Among 10 films with (100) faces, one with an electron affinity of 2.30 eV is sought. The tolerance is 0.10 eV. Calculations run one by one with Quantum ESPRESSO and PBE.

Earlier calculations provide the mean nearest-neighbour distance for all candidates. The table gives them.

```
candidate        crystal structure    film  mean nearest-neighbour distance (Å)
BaS2(100)                     Cmmm   4.3 Å                                2.411
TaVO5(100)                  Pmn2_1   5.6 Å                                1.763
GeO2(100)                   rutile  15.6 Å                                1.882
YClO(100)                   P4/nmm   7.8 Å                                2.409
YAl3N4(100)                   C2/m   9.9 Å                                1.962
Cd2HgTe2Se(100)              I-4m2   4.6 Å                                2.708
Cd3Se2S(100)                 I-4m2   6.5 Å                                2.578
YScO3(100)                    Pnma   5.7 Å                                2.041
Sr2TiSnO6(100)                I4/m   5.7 Å                                2.022
NbSi2BiO8(100)               I-4m2  10.3 Å                                1.735
```

For films with (100) faces, the mean nearest-neighbour distance and the electron affinity tend to move in opposite directions. A larger mean nearest-neighbour distance usually means a smaller electron affinity. The search uses this pattern.

1. Candidate one is TaVO5(100). The calculated value is 4.80 eV.
2. The value is too high. The search moves to a larger mean nearest-neighbour distance. For BaS2(100), with 2.411 Å, the result is 2.25 eV.

This crystal meets the target of 2.30 eV. The search ends here.